Selection by longitudinal speed of sound among crystals of space group Pm

PET-OMat-S calculations in UPET 0.3.1, one candidate at a time, seek a longitudinal speed of sound of 7.34 km/s (within 0.10 km/s) among 13 crystals of space group Pm. The table lists the mean nearest-neighbour distance of each candidate, as obtained in earlier calculations.

| candidate | mean nearest-neighbour distance (Å) |
|---|---|
| Ta3NiSi4 | 2.4290 |
| Si2Ge5C5 | 1.8978 |
| Ni3IrSi2Ge2 | 2.3565 |
| Pd4Ir4Si7Ge | 2.4315 |
| Cd4Te2SeS | 2.6782 |
| TaSiC2 | 1.9511 |
| PdPtGe | 2.5325 |
| Cd10Te3Se5S2 | 2.6795 |
| V3Bi3N8 | 1.9532 |
| ZnHg5Se5S | 2.6136 |
| ScZnAlSnN4 | 2.0005 |
| NbNi2PtSi4 | 2.3527 |
| ZrHf2CN2 | 2.2799 |

In earlier results for crystals of space group Pm, the longitudinal speed of sound is mostly lower where the mean nearest-neighbour distance is larger. Candidates are chosen accordingly.

Cd10Te3Se5S2 comes first and gives 3.42 km/s. This is too low, so a crystal with a smaller mean nearest-neighbour distance comes next: Si2Ge5C5, with 1.8978 Å. It gives 7.40 km/s. With the result inside the tolerance of the target, this crystal is the one sought. The search took two runs.